Determination of the pressure that gives Al3AgSn (Cm) the required lattice parameter b

Calculations with PBEsol in SIESTA are carried out at several settings of pressure in order to determine where the lattice parameter b of Al3AgSn (Cm) reaches 2.99 Å, within 0.01 Å. The set of admissible settings is restricted to 0, 2.5, 5 and 10 GPa.

Starting at 0 GPa, the value obtained is 3.06 Å. With the value too high, the relation that pressure usually shortens the lattice parameters determines the side on which to continue. The run at 5 GPa returns 2.99 Å. The result matches the target within the tolerance, and the workflow stops after two runs.